Candidates from crystals that contain silicon with a prescribed maximum zone-centre phonon frequency without LO shift

Which of 12 crystals that contain silicon has a maximum zone-centre phonon frequency without LO shift of 404 cm⁻¹ within 30 cm⁻¹? To answer this, candidates were calculated one after another using SevenNet-0 as implemented in SevenNet.

The table below gives the mean nearest-neighbour distance of each candidate, taken from earlier calculations.

```
candidate    structure  mean nearest-neighbour distance (Å)
HfSi3Ge2N8          C2                                 1.78
Ta2W2Si5Ge3         Pm                                 2.64
Ga2SiO5           Pnma                                 1.72
TiSiO4          C222_1                                 1.69
RuSi2         fluorite                                 2.46
Pd2Pt2Si3Ge         Pm                                 2.46
NbFe6Si6        P6/mmm                                 2.40
W3Mo2Si10         C2/m                                 2.61
NiIr3Si4            Pm                                 2.40
Hf2SiC            Imm2                                 2.24
WSiGe               Cm                                 2.63
Nb2SiS            Imm2                                 2.56
```

For crystals that contain silicon, earlier calculations indicate that the maximum zone-centre phonon frequency without LO shift is mostly lower where the mean nearest-neighbour distance is larger. This relation informed the order in which candidates were examined.

The first calculation, for Pd2Pt2Si3Ge, yields a maximum zone-centre phonon frequency without LO shift of 320 cm⁻¹.

This is too low, so a crystal with a smaller mean nearest-neighbour distance was chosen next: NbFe6Si6, with a mean nearest-neighbour distance of 2.40 Å. It gives 410 cm⁻¹.

This crystal is therefore the one sought, and the search ends here.